Search among 16 crystals of space group R3m that contain carbon for one with a mean nearest-neighbour distance of 2.1853 Å, with a tolerance of 0.0100 Å. The mean nearest-neighbour distance of each candidate is calculated in turn, with MACE-MPA-0 in MACE 0.3.16.

The mean atomic mass of each candidate is already known and is listed below.

```
candidate	mean atomic mass (u)
Si6PbC7	32.84
ZrHf4C4N	86.72
HfAlCN	57.87
HfTi4CN4	43.80
NbVCS	46.98
TiCrSiC	34.99
Si5Ge2C3	32.17
Si5GeC4	26.11
ZrVC2	41.55
Hf3TiC3N	79.17
Hf2InC	120.95
TiWC	81.24
Si3Sn2Pb2C3	77.21
Ti2Si3C5	24.00
GeSnPb6C6	107.61
Si5Ge4C	44.30
```

Earlier results for crystals of space group R3m that contain carbon show that those with a higher mean atomic mass mostly have a larger mean nearest-neighbour distance. This guides the choice among the candidates. The search starts with Hf3TiC3N, whose mean nearest-neighbour distance comes out at 2.2515 Å. Above target, so the next pick is HfAlCN, whose mean atomic mass, 57.87 u, is lower. Result: 2.1793 Å. Found it. This crystal meets the tolerance after two runs.